Crystals of four elements screened for a given formation energy

This search went through 9 crystals of four elements to find one with a formation energy of -1.95 eV/atom, within 0.09 eV/atom, with the formation energy obtained for each candidate in turn from LDA calculations in CP2K 2026.2. The mean nearest-neighbour distance of each candidate was already known from earlier calculations and is listed below.

| candidate | structure | mean nearest-neighbour distance (Å) |
|---|---|---|
| BiAsTe2S | R3m | 2.850 |
| Si3Ge5SnPb | Cm | 2.422 |
| Mg2ZnCuO4 | P4/mmm | 2.095 |
| SnPb2SeS2 | I4/mmm | 2.887 |
| Ge6Te3Se2S | C2/m | 2.772 |
| Zr2SiGeO8 | Imm2 | 1.840 |
| ScAlSb2O6 | R3m | 1.948 |
| Si2SnCO8 | P-4m2 | 1.520 |
| Zn6CdTe4Se3 | R3m | 2.518 |

For crystals of four elements, earlier results had shown that the mean nearest-neighbour distance and the formation energy mostly rose together, with a larger mean nearest-neighbour distance giving a higher formation energy. We relied on this when choosing.

1. The search began with Ge6Te3Se2S. Its formation energy was calculated as -0.14 eV/atom.
2. Because the last result was too high, Mg2ZnCuO4, with a smaller mean nearest-neighbour distance of 2.095 Å, was calculated next and gave -2.00 eV/atom.

This was the crystal we had been looking for, and the search ended there.